Problem: from 11 crystals of three elements, find a crystal with an effective electron mass of 0.14 mₑ (tolerance 0.02 mₑ). The effective electron mass is computed with PBE+D3 in SIESTA 5.4.2 for one candidate at a time. The structures were not relaxed with the method used here but were obtained earlier with PBE+D3(BJ). Earlier calculations give the following values of minimum direct gap for the candidates.

```
candidate,minimum direct gap (eV)
In2SeS (P3m1),0.570
AlB5N6 (P-62m),3.743
GaIn5Se6 (Cm),0.354
PbGeO3 (Cmcm),1.828
MgSn3O4 (Cm),1.325
Ga3InS4 (P3m1),1.254
Ga5In3Se8 (Cm),0.586
MgSbSe3 (R-3),1.107
Ga8Se7S (P3m1),0.896
Ga3InSe4 (P3m1),0.590
AlH3O3 (P2_1/c),5.613
```

The choice is guided by a trend seen in earlier results for crystals of three elements: where the minimum direct gap is larger, the effective electron mass is mostly larger. The calculation for AlH3O3, the first candidate, gives an effective electron mass of 0.43 mₑ. The value is too high. Moving to a smaller minimum direct gap, we calculate AlB5N6, whose minimum direct gap is 3.743 eV, and obtain 0.99 mₑ. Against the rule of thumb, AlB5N6 lies further from the target than the previous candidate. Factors other than the minimum direct gap also play a part. The search continues. Since the value exceeds the target, we turn to a crystal with a smaller minimum direct gap, In2SeS (0.570 eV). Its result is 0.10 mₑ. From a linear estimate, the target corresponds to a minimum direct gap of roughly 0.713 eV. We therefore calculate Ga3InSe4, whose minimum direct gap of 0.590 eV is nearest to this, and obtain 0.09 mₑ. The result for Ga3InSe4 departs from the expected trend and takes the value away from the target, so the minimum direct gap cannot be all that matters. The search continues. A candidate with a larger minimum direct gap should bring the value up. The next one is Ga8Se7S, whose minimum direct gap is 0.896 eV, and it gives 0.13 mₑ. With a result this close to 0.14 mₑ, this crystal is the one looked for, and the search is complete.